This search looks for the biaxial strain in the (001) plane that gives MgSiAs2 (I-42d) a maximum zone-centre phonon frequency without LO shift of 399.53 cm⁻¹, within 0.40 cm⁻¹. All runs use HSE06 in the unnamed code. The choice is limited to -3, -1.5, 0, +1.5 and +3 %. Runs at other settings are not possible.

Starting point: 0 %. Result: 401.84 cm⁻¹.
This is too high. One run does not show which way to go, so a second run is made at +1.5 %. It gives 400.69 cm⁻¹.
The last two points on a straight line give about +3.0 % for the target. The run goes to +3 %, the nearest option, and gives 399.66 cm⁻¹.
The value is within the tolerance. The target was 399.53 cm⁻¹. Runs made: three runs.